Goal: find the share of Sb replaced by Te at which the lattice parameter b of Al2GaInSb4 (Cm) is 4.4416 Å, give or take 0.0100 Å. The calculations are done with PBEsol in VASP. Runs can only be done at the following settings: 0, 6.25, 12.5 and 25 %.

The first run, at 0 %, gives 4.4140 Å. With the first run at one end of the range and its value too low, the remaining choices all lie on one side. Running 12.5 % gives 4.4784 Å. Drawing a straight line through the last two results puts the target near 5.4 %. We run the closest setting, 6.25 %, and get 4.4154 Å. Neither 6.25 % nor 12.5 % gets within the tolerance, even though the target of 4.4416 Å lies between their results and no other setting sits between them. 6.25 % comes closest with 4.4154 Å. Drawing a straight line between the two results gives about 8.8 % for the target.